Calculations with rev-vdW-DF2 in Quantum ESPRESSO 7.5 are used, one candidate at a time, to find which of 13 sheets that contain chlorine has an energy above the bulk of 0.23 J/m² to within 0.01 J/m².

The table below lists the layer spacing of each candidate, taken from earlier calculations.

```
candidate      form  layer spacing (Å)
TiPbCl6    2 layers             5.4618
CdCl2      3 layers             5.8774
AgPb4ClO4  2 layers             6.2981
CaCl2      5 layers             5.7078
Ge2NCl     2 layers            10.1331
WCl2O2     2 layers             8.0484
GaCCl      2 layers             9.7791
CdSiCl6    2 layers             5.6936
YCl        2 layers             9.3453
ZrNCl      2 layers             9.2414
MgCl2      4 layers             5.8343
In2SbCl    3 layers             6.1555
ZnGeCl6    2 layers             5.8163
```

As earlier results for sheets that contain chlorine show, those with a larger layer spacing tend to have a higher energy above the bulk, which serves as a guide in choosing candidates.

Starting with CaCl2, the calculation gives 0.18 J/m². Since the value is too low, a crystal with a larger layer spacing is chosen next. This is In2SbCl, with 6.1555 Å, and it gives -0.37 J/m². Against the rule of thumb, In2SbCl lands further from the target, which shows that layer spacing alone does not decide the outcome. The search goes on. Since the value is too low, a crystal with a larger layer spacing is chosen next. This is Ge2NCl, with 10.1331 Å, and it gives 0.29 J/m². Drawing a straight line through the last two results places the target near a layer spacing of 9.7715 Å. The closest remaining candidate is GaCCl, with 9.7791 Å, which yields 0.25 J/m². The last two results, joined by a straight line, point to a layer spacing of about 9.6021 Å. With 9.3453 Å, YCl comes closest of the remaining candidates. Its result is 0.23 J/m². Since the result is close enough to the target of 0.23 J/m², this is the crystal sought, found after five runs.